The task is to find which of 13 crystals that contain zirconium has a band gap of 2.41 eV, within 0.10 eV. The band gap is computed with LDA in ABINIT, one candidate at a time.

From earlier calculations, the formation energy of each candidate is already known:

```
candidate           structure  formation energy (eV/atom)
ZrO2                   P2_1/c                     -3.8486
ZrTiSn2S2O4              I4mm                     -2.1627
Sr2ZrTiO6                P4mm                     -3.5768
ZrO2                 P4_2/nmc                     -3.8327
ZrCoP            half-Heusler                     -1.1232
PbZrO3       cubic perovskite                     -2.7300
ZrAl2B6                  R-3m                     -0.3092
ZrHf2TiS8               P-42m                     -1.4417
Li2ZrMoO6                 R-3                     -2.7721
ZrO2                   rutile                     -3.7504
Zr2HfC3                I4/mmm                     -0.9849
Ba6ZrSnO2              P4/mmm                     -1.0984
ZrPd2                  I4/mmm                     -0.7819
```

Among crystals that contain zirconium, a higher formation energy has mostly gone with a smaller band gap in earlier results, and this guides which candidate to try next. We start with ZrO2 (P4_2/nmc). It gives 3.99 eV. That is above the target, so the next candidate should have a higher formation energy: PbZrO3, whose formation energy is -2.7300 eV/atom. It gives 2.37 eV. This crystal meets the target of 2.41 eV within the tolerance, so it is the one we were looking for, found after two runs.